The minimum direct gap of 14 crystals of space group P3m1 is calculated one by one with HSEsol in VASP 6.6.1 until one comes to 0.932 eV within 0.100 eV. Structures used here come from an earlier relaxation with PBEsol. Candidates listed with their known mean atomic mass:

| candidate | mean atomic mass (u) |
|---|---|
| ScBN2 | 21 |
| Zn6Se5S | 68 |
| Mg2HgTe3 | 105 |
| ScGa2InO6 | 40 |
| Al3AsP2 | 36 |
| GaSbN2 | 55 |
| CdPbSeS | 108 |
| Zn2TeSe | 84 |
| GaAlSb2 | 85 |
| CuAsS2 | 51 |
| AlInB2N4 | 27 |
| AlIn3Sb4 | 107 |
| Al2SbAs | 63 |
| Mg6Se5S | 48 |

Earlier results for crystals of space group P3m1 show that those with a higher mean atomic mass mostly have a smaller minimum direct gap. This trend guides the choice of candidates, and it applies only to crystals of space group P3m1.

1. The first candidate is AlInB2N4, with a minimum direct gap of 1.990 eV.
2. Above target, so a higher mean atomic mass is needed. GaSbN2, at 55 u, gives 0.923 eV.

With this result the crystal meets the target of 0.932 eV, after two runs in all.